## Choosing biaxial strain in the (0001) plane to set the density of LiHF2 (R-3m)

Question: what biaxial strain in the (0001) plane gives LiHF2 (R-3m) a density of 2.24 g/cm³, within 0.01 g/cm³? The runs below use revPBE+D3(BJ) as implemented in CP2K. Available settings: -2, -1, 0, +1 and +2 %. Calculations at other settings are not possible.

My first run is at +1 %. It gives 2.12 g/cm³.
The value so far is too low. Since stretching a crystal usually lowers its density, I moved to 0 %, which gives 2.16 g/cm³.
A linear estimate from the two latest runs gives about -2.0 %. The closest setting I can use is -2 %. It gives 2.24 g/cm³.
It matches the target of 2.24 g/cm³ within the tolerance. Search complete.